**Finding the biaxial strain in the (100) plane that gives ZrO2 (P4_2/mnm) the wanted volume per atom**

I want to know at which biaxial strain in the (100) plane the volume per atom of ZrO2 (P4_2/mnm) comes to 13.036 Å³, within 0.020 Å³. To find out, I run r2SCAN calculations in VASP. For this question, I am limited to -2.4, -1.2, 0, +1.2 and +2.4 %.

A run at 0 % comes first, and it yields 12.885 Å³. My result is too low at this point. Since stretching a crystal usually gives it more volume, the next setting should be +1.2 %. It gives 12.993 Å³.

The direction was right and the step too small. At +2.4 %, further on, the value is 13.097 Å³. No setting meets the tolerance. The target of 13.036 Å³ lies between the results for +1.2 % and +2.4 %, which are neighbours, but neither is close enough. The closest is +1.2 %, with 12.993 Å³. A straight line between the two results reaches the target at about +1.7 %.